## Finding the right share of Se replaced by S for the formation energy of WMoSe4 (single layer)

The question was at which share of Se replaced by S the formation energy of WMoSe4 (single layer) reaches -0.85 eV/atom, to within 0.01 eV/atom. I've tried to answer it with MACE-MPA-0 calculations in MACE 0.3.16. I should mention that I'm limited to 0, 25, 50, 75 and 100 %, and runs at any other setting aren't possible.

The first run, at 25 %, gave -0.68 eV/atom.

That is above the target. To see which way the value moves, a second run was needed, and at 50 % it gave -0.73 eV/atom.

The change was in the right direction, only too small. The next run, further on at 75 %, gave -0.79 eV/atom.

Fitting a straight line to the last two runs points to about 100 %. The run at 100 %, as close to that as the settings allow, gave -0.86 eV/atom.

That falls within the tolerance, so no further runs were needed.

The table below gathers all of those runs, in the order they were made.

\begin{tabular}{lr}
\hline
share replaced (\%) & formation energy (eV/atom) \\
\hline
25 & -0.68 \\
50 & -0.73 \\
75 & -0.79 \\
100 & -0.86 \\
\hline
\end{tabular}